Problem: find a crystal among 14 crystals that contain aluminium with a band gap of 4.24 eV, within 0.20 eV. Method: calculate the band gap with RPBE in VASP, candidate by candidate.

Earlier calculations give the volume per atom of each candidate, as listed in the table below.

```
candidate     structure  volume per atom (Å³)
LaYAl2O6            R32                11.052
ScAl2BiO6         I-42m                10.581
Al2O3               R3m                 9.484
Sc5AlN6            P2/m                11.302
ZrHfAlN3           P3m1                11.083
ScAl3N4           Pm-3m                 9.552
AlSb        zinc blende                30.985
AlBN2                Cm                 8.371
Mn3AlC            Pm-3m                11.242
Al2SbAs             R3m                27.443
AlGa2InPN3           Pm                14.967
Al2PtIr          P4/mmm                14.504
AlInO3         P6_3/mmc                11.508
AlN           rock salt                 8.562
```

The choice is guided by earlier results for crystals that contain aluminium, in which a larger volume per atom mostly comes with a smaller band gap. First, Al2O3 is calculated. The result is 3.96 eV. This is too low, so the next candidate should have a smaller volume per atom: AlBN2, with 8.371 Å³. It gives 4.30 eV. This crystal meets the target of 4.24 eV within the tolerance, so it is the one we wanted.